## Candidates from films that contain nitrogen with a required work function

Among 12 films that contain nitrogen, one with a work function of 3.6 eV (tolerance 0.1 eV) is sought. Candidates are calculated one after the other with PBE in Quantum ESPRESSO 7.5. Earlier calculations provide the mean nearest-neighbour distance for every candidate, as summarised below.

```
candidate,crystal structure,film,mean nearest-neighbour distance (Å)
NbVN2(11-20),P3m1,6.2 Å,1.896
MoN(110),I4/mmm,6.0 Å,2.019
Ca6Mg4N5(11-20),–,"9 Å, Mg at the surface",2.161
Mg2SiSnN4(100),I-4,7.1 Å,1.864
Ti3CN2(100),P2_1/m,10.5 Å,2.018
Zr3CN2(010),Immm,6.9 Å,2.250
Ta2NbN3(10-10),P-62c,13.6 Å,2.053
InAlN2(010),Pmn2_1,11.8 Å,1.962
Hf2TiN3(001),Immm,9.4 Å,2.151
Sc2AlN3(001),Immm,4.6 Å,2.097
Nb2CN(100),Imm2,6.0 Å,2.114
Ta3Mo3As2N4(10-10),–,"8 Å, As at the surface",2.231
```

Since earlier results for films that contain nitrogen show that a larger mean nearest-neighbour distance mostly goes with a smaller work function, the mean nearest-neighbour distance serves as a guide in this search.

1. For NbVN2(11-20), the first crystal calculated, the result is 4.2 eV.
2. Since the value is too high, the next candidate is InAlN2(010), with a larger mean nearest-neighbour distance of 1.962 Å. Its result is 5.0 eV.
3. Contrary to the rule of thumb, InAlN2(010) lies further from the target than before. So the mean nearest-neighbour distance does not decide alone, and we go on. Since the value is too high, the next candidate is Ca6Mg4N5(11-20), with a larger mean nearest-neighbour distance of 2.161 Å. Its result is 3.2 eV.
4. Following a straight line through the last two results, the target should lie near a mean nearest-neighbour distance of 2.117 Å. The closest remaining candidate, Nb2CN(100) at 2.114 Å, gives 4.0 eV.
5. From a linear estimate through the last two results, the target lies near a mean nearest-neighbour distance of 2.138 Å. The closest remaining candidate is Hf2TiN3(001), at 2.151 Å, which gives 3.6 eV.

Since this is within the tolerance of the target, no further crystals need to be examined.